The task is to determine the pressure that brings the density of Si5Ge3 (Cmm2) to 3.70 g/cm³ within 0.01 g/cm³. All runs use Tersoff in LAMMPS 22 Jul 2025. The accessible settings are limited to 0, 2, 4 and 6 GPa.

At 0 GPa, the first result is 3.55 g/cm³. Status: too low. Because pressure raises the density, the search moves to 4 GPa, which yields 3.70 g/cm³. This satisfies the tolerance, so no further runs are needed. Total: two runs.